Here is how I found the pressure at which ZrTi2N3 (P-3m1) has a density of 6.495 g/cm³, to within 0.008 g/cm³. All runs were done with LDA in Quantum ESPRESSO 7.5. Runs are possible only at 0, 2.5, 5 and 7.5 GPa, so that is the set of settings to choose from.

I started at 0 GPa and got 6.386 g/cm³.

The value so far was too low, and since pressure raises the density, the next setting had to lie on the side that corrects this. I chose 5 GPa, which gave 6.490 g/cm³.

Since this lies within the tolerance, the search was complete after two runs.